Here we search 10 crystals of space group C2/m for a maximum zone-centre phonon frequency without LO shift of 708.0 cm⁻¹. The tolerance is 30.0 cm⁻¹. We calculate one candidate after the other with PET-OMAD-S in UPET 0.3.1. Earlier calculations give the volume per atom of each candidate. Here they are.

```json
[
  {"candidate": "Zr5Nb2N7", "volume per atom (Å³)": 11.42},
  {"candidate": "Zr6CN5", "volume per atom (Å³)": 11.94},
  {"candidate": "LaAgW2O8", "volume per atom (Å³)": 14.00},
  {"candidate": "Sn6Te3Se2S", "volume per atom (Å³)": 28.09},
  {"candidate": "Li2ScAg2", "volume per atom (Å³)": 16.81},
  {"candidate": "Ta3Nb4N7", "volume per atom (Å³)": 10.51},
  {"candidate": "Y6GaInN8", "volume per atom (Å³)": 13.43},
  {"candidate": "Al3Cu4", "volume per atom (Å³)": 12.81},
  {"candidate": "Y2Si2O7", "volume per atom (Å³)": 12.96},
  {"candidate": "Zn4TeSe2S", "volume per atom (Å³)": 18.96}
]
```

To choose, we use what earlier results show for crystals of space group C2/m. Those with a larger volume per atom mostly have a lower maximum zone-centre phonon frequency without LO shift. Our first calculation is for Y2Si2O7. It gives 1052.5 cm⁻¹. This is too high, so we go to a crystal with a larger volume per atom. That is Zn4TeSe2S, with 18.96 Å³. Its result is 209.9 cm⁻¹. Draw a straight line through the last two results. It reaches the target near a volume per atom of 15.41 Å³. The closest remaining candidate is Li2ScAg2 (16.81 Å³), and it gives 404.6 cm⁻¹. The linear estimate from the last two results is a volume per atom of about 13.46 Å³. Y6GaInN8, at 13.43 Å³, is the nearest one left. Its result is 581.5 cm⁻¹. So far the results point to a window. The wanted crystal should have its volume per atom between 12.96 Å³ and 13.43 Å³. That follows from the data and from the rule we searched by. But no untried candidate sits in that window, so the search closes empty. Closest so far: Y6GaInN8, with 581.5 cm⁻¹.